Which of 9 crystals that contain molybdenum has a minimum direct gap of 3.4 eV, to within 0.1 eV? The minimum direct gap is calculated with r2SCAN+D3(BJ) in GPAW, one candidate at a time.

The candidates, with their known mean atomic mass:

```
candidate	structure	mean atomic mass (u)
ZrMo2O8	C2/m	37.4
MoTe4Br	P-1	114.4
W3MoTe4S4	P3m1	107.2
MoTeS	P6_3mc	85.2
MoSeS	P6_3mc	69.0
MoF6	Pnma	30.0
Mo2TeSe2S	Cm	84.9
W2Mo2SeS7	P3m1	71.9
Mo4Se7S	Cm	80.7
```

Earlier results for crystals that contain molybdenum show that those with a higher mean atomic mass mostly have a smaller minimum direct gap. This guides the choice here, though the rule is drawn from crystals that contain molybdenum only.

1. The search starts with MoTe4Br, whose minimum direct gap comes out at 1.0 eV.
2. Since the value is too low, MoSeS is chosen for its lower mean atomic mass of 69.0 u. Its result is 1.6 eV.
3. Too low. The next candidate should have a lower mean atomic mass, so MoF6 (30.0 u) is tried. It gives 4.4 eV.
4. A straight line through the last two results puts the target at a mean atomic mass of about 43.9 u. Of those left, ZrMo2O8 comes nearest (37.4 u) and gives 3.4 eV.

The crystal matches the target of 3.4 eV, so no further crystals need checking.